**Finding a target density of states near the Fermi level among crystals that contain tantalum**

Which of 11 crystals that contain tantalum has a density of states near the Fermi level of 0.179 states/eV per atom, within 0.030 states/eV per atom? We calculate the density of states near the Fermi level for one candidate at a time, with PBE in the unnamed plane-wave code.

For each candidate, earlier calculations provide the volume per atom. The following table collects them.

| candidate | volume per atom (Å³) |
|---|---|
| TaMn (Cmmm) | 14.73 |
| TaMoC2 (P4/mmm) | 10.82 |
| TiTaMo4 (Amm2) | 16.15 |
| Ta2Ag (Cmmm) | 17.96 |
| TaWSi2Ge2 (Amm2) | 15.05 |
| Ta4Fe2IrOs (R-3m) | 15.60 |
| TaSi3Ge2C2 (P3m1) | 15.11 |
| Ta2SiC (Pmmn) | 14.18 |
| TaNbN2 (P-6m2) | 10.73 |
| TaNb2VC3 (R3m) | 11.90 |
| TaNb3C3 (R3m) | 12.50 |

The volume per atom helps us here. In earlier results for crystals that contain tantalum, crystals with a larger volume per atom mostly also had a higher density of states near the Fermi level.

The first candidate is TaNb3C3. Its density of states near the Fermi level comes out as 0.350 states/eV per atom.

The value is above the target. Next comes TaMoC2, whose volume per atom is smaller at 10.82 Å³. The result is 0.472 states/eV per atom.

This goes against our guide. The result for TaMoC2 is further from the target. Clearly the volume per atom does not decide everything. The search goes on. With the result above the target, I move to TaNbN2, whose volume per atom of 10.73 Å³ is smaller. The calculation gives 0.194 states/eV per atom.

So this is the crystal we were looking for.